We searched for the biaxial strain in the (0001) plane that brings the strain normal to the plane of ZrSnSe4 (P-3m1) to 1.152 % within 0.100 %, calculating each setting with r2SCAN+D3(BJ) in GPAW. The available runs are restricted to -2, -1, +1 and +2 %, and intermediate settings were not computed.

We started at +2 %, which gives -1.248 %.

It is known that a crystal that is stretched in a plane usually gets thinner across it. As the value so far is too low, the search turned to +1 %, where the result was -0.610 %.

The last two runs, joined by a straight line, suggest roughly -1.8 %, and the nearest setting we could use, -2 %, yields 1.164 %.

This lies within the tolerance around the target of 1.152 %, so the search ends after three runs.

For reference, the runs just described are summarised below in the order in which they were performed.

| strain (%) | normal strain (%) |
|---|---|
| 2 | -1.248 |
| 1 | -0.610 |
| -2 | 1.164 |